To find the pressure that gives ZnCd3Se4 (Pm) a minimum direct gap of 0.61 eV (within 0.01 eV), we ran a series of PBEsol+SOC calculations in GPAW. Before these calculations, all structures had been relaxed with PBEsol. For this question, the choice is limited to 0, 2, 4 and 8 GPa, since those are the only settings at which runs are possible.

Run 1 is at 0 GPa and yields 0.47 eV. Starting from an extreme setting, the first result was too low. Settings on that side are exhausted by definition, so we move inward to 2 GPa. The result there is 0.55 eV. Drawing a straight line through the last two results, the target falls at about 3.5 GPa. The nearest setting we can use is 4 GPa. It gives 0.61 eV. That result is close enough to the target, and the search ends.